Our task is to find the biaxial strain in the (0001) plane for which the in-plane stress of Na3BrCl2 (P-6m2) comes to -0.7 GPa, allowing a deviation of 0.2 GPa. The calculations are done with PBEsol in VASP 6.6.1. Keep in mind that the search is limited to the settings -3, -1.5, +1.5 and +3 %, because runs can only be carried out at these.

To start, we try +1.5 %, which gives 0.8 GPa.
The result so far is too high. Since more stretching needs more tensile stress, the next setting should lie on the side that corrects this, so we ran -1.5 %, which gave -0.8 GPa.
That is close enough to the target of -0.7 GPa, and no further runs were needed. In total the search took two runs.
Interpolated between the runs we have, a value of exactly -0.7 GPa lies at about -1.31 %.